## Exercise: screening crystals of four elements for a target band gap

We are given 12 crystals of four elements. We look for one whose band gap equals 3.5 eV to within 0.1 eV. Each candidate is calculated separately with WC in SIESTA.

Earlier calculations provide one number per candidate, the mean nearest-neighbour distance. The table shows them.

```
candidate            mean nearest-neighbour distance (Å)
GeSb2Te2Se2 (I-4m2)                               2.8966
KLiCu2Te2 (P-3m1)                                 2.7963
TiCu2HgS4 (I-42m)                                 2.3204
SrAgOF (P4/nmm)                                   2.4594
K5AuI2O2 (Pbam)                                   2.6594
Ti2TaNbSi8 (Pm)                                   2.5057
Mg2Ge5SnO8 (Pm)                                   1.9994
HfTiPb2O6 (Amm2)                                  2.0408
SrCaPt3O8 (R3m)                                   2.0780
ZrPtSn2Se8 (C2/m)                                 2.6172
Al2GaB3N6 (P3m1)                                  1.6671
Ni2Pt2SiGe (P4mm)                                 2.3542
```

We can use a trend found in earlier results for crystals of four elements. In these crystals, the band gap is mostly smaller where the mean nearest-neighbour distance is larger. That guides our choice. Step 1: calculate KLiCu2Te2. The result is 1.0 eV. That value is too low. A smaller mean nearest-neighbour distance should help, so we try Mg2Ge5SnO8 (1.9994 Å). The result is 1.1 eV. We are below the target. We therefore move to a smaller mean nearest-neighbour distance. The candidate Al2GaB3N6 has 1.6671 Å and gives 3.5 eV. This lies within the tolerance. The search therefore stops at this crystal.